## Searching over the share of Hf replaced by Ti for a target density in Hf3SnO8 (P3m1)

At what share of Hf replaced by Ti does the density of Hf3SnO8 (P3m1) reach 2.12 g/cm³, to within 0.08 g/cm³? We answer this with calculations using MACE-MPA-0+D3(BJ) in MACE 0.3.16. The runs are restricted to 0, 33.3, 66.7 and 100 %, and no other settings can be used.

We start at 66.7 %, which gives 2.63 g/cm³. That value is too high, but a single run does not show in which direction to move. A second run at 100 % gives 2.08 g/cm³. As this falls within the tolerance, we stop the search, having made two runs in total. Interpolated between the runs, the value of exactly 2.12 g/cm³ lies at about 97.6 %.